Search for a specified mean nearest-neighbour distance among crystals that contain rhenium

The task is to identify which of 15 crystals that contain rhenium has a mean nearest-neighbour distance of 2.687 Å, within 0.030 Å. The mean nearest-neighbour distance is calculated for one candidate at a time with PET-OMat-S in UPET.

The mean atomic mass of each candidate is already known and is listed below.

\begin{tabular}{lr}
\hline
candidate & mean atomic mass (u) \\
\hline
RuRe (P-3m1) & 143.6 \\
Mn2Re2O7 (Fd-3m) & 54.0 \\
TiRe2 (P6\_3/mmc) & 140.1 \\
TaRe2 (CdI2 type) & 184.5 \\
V2ReW (Heusler) & 118.0 \\
ReMo2 (Fmmm) & 126.0 \\
ReW (CsCl type) & 185.0 \\
Re2N (P6\_3/mmc) & 128.8 \\
ReSnTe2S2 (Imm2) & 104.0 \\
Ga2NiPt4Re (R-3m) & 145.6 \\
Y2Re4SiGeC2 (Amm2) & 104.7 \\
NiReP (Pnma) & 92.0 \\
AlRe2B2 (Cmmm) & 84.2 \\
ReW2O9 (Cmmm) & 58.2 \\
ZnRe (CsCl type) & 125.8 \\
\hline
\end{tabular}

Earlier results for crystals that contain rhenium show that those with a higher mean atomic mass mostly have a larger mean nearest-neighbour distance. This guides the choice of the next candidate.

The search begins with ReSnTe2S2. Its mean nearest-neighbour distance is calculated as 2.545 Å. Since the result falls short of the target, the next candidate should have a higher mean atomic mass. This is ZnRe (125.8 u), which gives 2.638 Å. Using a linear estimate from the last two results, the target corresponds to a mean atomic mass of about 137.3 u. TiRe2 is closest with 140.1 u, and its calculation yields 2.695 Å. This satisfies the target: TiRe2 gives 2.695 Å. The search ends here.